Calculations with PET-OMAD-S in UPET 0.3.1 were performed for one candidate at a time, to identify which of 15 crystals that contain scandium has a mean nearest-neighbour distance of 2.26 Å within 0.04 Å. The following table lists the known mean atomic mass of each candidate.

<table>
<tr><th>candidate</th><th>mean atomic mass (u)</th></tr>
<tr><td>MgSc2AlAg4 (P4/nmm)</td><td>71.58</td></tr>
<tr><td>La4LuSc3Si4 (C2/m)</td><td>81.48</td></tr>
<tr><td>Sc3AlGaN5 (Cmcm)</td><td>30.16</td></tr>
<tr><td>ScPd2Sn (Heusler)</td><td>94.13</td></tr>
<tr><td>Sc6InSnC2 (Fm-3m)</td><td>52.73</td></tr>
<tr><td>Sc2GeTe4 (Cccm)</td><td>96.13</td></tr>
<tr><td>Lu2ScAlO6 (P4/mmm)</td><td>51.79</td></tr>
<tr><td>Sc3GaN4 (R-3m)</td><td>32.58</td></tr>
<tr><td>ScNbPb2O6 (P4/mmm)</td><td>64.83</td></tr>
<tr><td>Sc4Mn7Al (P-3m1)</td><td>49.28</td></tr>
<tr><td>ScHf3 (P6_3/mmc)</td><td>145.11</td></tr>
<tr><td>Sc3GaN4 (C2/m)</td><td>32.58</td></tr>
<tr><td>ScZnAlO4 (R3m)</td><td>28.76</td></tr>
<tr><td>Y2ScAlN4 (P2/m)</td><td>38.22</td></tr>
<tr><td>ScAl3 (Cu3Au type)</td><td>31.48</td></tr>
</table>

Within crystals that contain scandium, earlier results link a higher mean atomic mass to a larger mean nearest-neighbour distance in most cases. The candidates were chosen on this basis. For MgSc2AlAg4, the first candidate, the calculated mean nearest-neighbour distance is 2.83 Å. Too high. Moving to a lower mean atomic mass, the next candidate is ScZnAlO4 (28.76 u), which yields 1.93 Å. The linear estimate from the last two results is a mean atomic mass of about 44.46 u. The closest remaining candidate is Sc4Mn7Al, with 49.28 u, and it yields 2.53 Å. A straight line through the last two results puts the target at a mean atomic mass of about 40.05 u. Of the remaining candidates, Y2ScAlN4 (38.22 u) comes nearest and gives 2.24 Å. The target is met by Y2ScAlN4, which gives 2.24 Å. The search took four runs.